Searching crystals that contain germanium for one with the wanted density

I looked for one of 14 crystals that contain germanium with a density of 6.43 g/cm³ within 0.20 g/cm³, calculating the candidates one by one with vdW-DF-cx in SIESTA 5.4.2. For guidance, the table below gives the known mean atomic mass of each candidate.

```json
[
  {"candidate": "GePbO2", "structure": "Cm", "mean atomic mass (u)": 78},
  {"candidate": "Si2GeO6", "structure": "C222", "mean atomic mass (u)": 25},
  {"candidate": "GeSn4C", "structure": "P3m1", "mean atomic mass (u)": 93},
  {"candidate": "Sc2HfGeO7", "structure": "Cm", "mean atomic mass (u)": 41},
  {"candidate": "ZrTiGe2", "structure": "R-3m", "mean atomic mass (u)": 71},
  {"candidate": "TiGeO4", "structure": "Cmmm", "mean atomic mass (u)": 31},
  {"candidate": "GeSnPb2", "structure": "P-4m2", "mean atomic mass (u)": 151},
  {"candidate": "Co2NiGe6", "structure": "P-3m1", "mean atomic mass (u)": 68},
  {"candidate": "MgAl2GeN4", "structure": "I-4", "mean atomic mass (u)": 26},
  {"candidate": "ZrZn4Si2GeN8", "structure": "P1", "mean atomic mass (u)": 37},
  {"candidate": "Zn4Si2GeSnN8", "structure": "P1", "mean atomic mass (u)": 39},
  {"candidate": "GeS2", "structure": "I-42d", "mean atomic mass (u)": 46},
  {"candidate": "NiPdIr2Ge4", "structure": "Pm", "mean atomic mass (u)": 105},
  {"candidate": "Cd2Ge2AsP3", "structure": "C2", "mean atomic mass (u)": 67}
]
```

Past results for crystals that contain germanium show the mean atomic mass and density rising together for the most part, with a higher mean atomic mass generally meaning a higher density. That shaped the order of the search. GePbO2 was calculated first and gave a density of 7.64 g/cm³. That is too high, so the next candidate had a lower mean atomic mass: Cd2Ge2AsP3, at 67 u. It gave 4.77 g/cm³. A straight line through the last two results puts the target at a mean atomic mass of about 73 u. Of those left, ZrTiGe2 comes nearest with 71 u, and it gave 6.31 g/cm³. This crystal fits the target, so no further candidates needed checking.